## Screening crystals with the cubic perovskite structure by lattice parameter a

Among 12 crystals with the cubic perovskite structure, I looked for one with a lattice parameter a of 3.9281 Å, within 0.0800 Å. I calculated the lattice parameter a with SevenNet-0 in SevenNet, one candidate at a time.

For all candidates the mean atomic mass was known beforehand, as listed here.

<table>
<tr><th>candidate</th><th>mean atomic mass (u)</th></tr>
<tr><td>CaGeO3</td><td>32.14</td></tr>
<tr><td>CaHfO3</td><td>53.31</td></tr>
<tr><td>CsPbBr3</td><td>115.96</td></tr>
<tr><td>LaFeO3</td><td>48.55</td></tr>
<tr><td>SrHfO3</td><td>62.82</td></tr>
<tr><td>CsPbI3</td><td>144.16</td></tr>
<tr><td>SrTaO3</td><td>63.31</td></tr>
<tr><td>CsNbS3</td><td>64.40</td></tr>
<tr><td>SrPbO3</td><td>68.56</td></tr>
<tr><td>RbNiF3</td><td>40.23</td></tr>
<tr><td>LaTiO3</td><td>46.95</td></tr>
<tr><td>CsTlBr3</td><td>115.40</td></tr>
</table>

I chose candidates using a trend from earlier results for crystals with the cubic perovskite structure. Within this group, a higher mean atomic mass is mostly accompanied by a larger lattice parameter a.

The search began with SrHfO3, which gave a lattice parameter a of 4.1412 Å. To bring the value down, I turned to a crystal with a lower mean atomic mass. That was CaHfO3, at 53.31 u, which gave 4.1040 Å. Too high. I picked LaTiO3 next, with a lower mean atomic mass of 46.95 u, and obtained 3.9580 Å. With this result within the tolerance, the search is over after three runs, and this is the crystal I was after.